In this example we search for a value of the biaxial strain in the (001) plane. At that value, the mean nearest-neighbour distance of Ni5Au2 (C2/m) should be 2.524 Å, give or take 0.003 Å. We use MACE-MPA-0 in MACE for every run. Only the following settings can be chosen for a run: -3, -2, -1 and 0 %.

At 0 %, the first calculation yields 2.585 Å. The current value is too high. Here the physics helps, since stretching a crystal usually moves its atoms apart. The next setting is therefore -1 %. It gives 2.568 Å. Let us use a straight line through the last two results. It suggests about -3.6 %. The closest setting we can run is -3 %. The result there is 2.524 Å. -3 % is the answer. It gives 2.524 Å, which meets the target of 2.524 Å. This took three runs.

Every run we made so far appears in the table below. The runs are listed from first to last.

```
strain (%)	mean nearest-neighbour distance (Å)
0	2.585
-1	2.568
-3	2.524
```